The task is to find, among 15 single layers that contain sulfur, a crystal whose electron affinity is 6.35 eV, to within 0.10 eV. Each candidate is calculated in turn with r2SCAN in VASP. The crystal structures were relaxed beforehand with PBEsol, a different method from the one used for these values.

The table below lists the band gap of each candidate, taken from earlier calculations.

<table>
<tr><th>candidate</th><th>band gap (eV)</th></tr>
<tr><td>ZrSnS4</td><td>0.607</td></tr>
<tr><td>Bi6Sb2Se11S</td><td>1.028</td></tr>
<tr><td>Ti2SeS3</td><td>0.652</td></tr>
<tr><td>TiSnS4</td><td>0.325</td></tr>
<tr><td>Zr2TeSeS2</td><td>0.474</td></tr>
<tr><td>PtSnS4</td><td>1.487</td></tr>
<tr><td>Bi4Sb2S9</td><td>0.954</td></tr>
<tr><td>CdSnP2S6</td><td>2.084</td></tr>
<tr><td>ZrHfS4</td><td>1.438</td></tr>
<tr><td>Hf2SnS6</td><td>1.424</td></tr>
<tr><td>MnPS3</td><td>0.363</td></tr>
<tr><td>Hf4SeS7</td><td>1.361</td></tr>
<tr><td>HfSn3Se3S5</td><td>0.742</td></tr>
<tr><td>NbSeSI2</td><td>1.608</td></tr>
<tr><td>Pt2Se3S</td><td>1.690</td></tr>
</table>

Among single layers that contain sulfur, earlier results show a general pattern: where the band gap is larger, the electron affinity is mostly smaller. This helps guide the search.

Our first choice is ZrSnS4, and its electron affinity turns out to be 6.24 eV. That is too low, so the next candidate should have a smaller band gap: Zr2TeSeS2, at 0.474 eV. It gives 5.12 eV. Zr2TeSeS2 does not behave as the rule of thumb predicts, since its result moved away from the target. So other factors besides the band gap play a part, and the search continues. As the value falls short of the target, a crystal with a smaller band gap is chosen next. This is TiSnS4, at 0.325 eV, and the result is 6.31 eV. With this result the search ends: this crystal is the one that was looked for.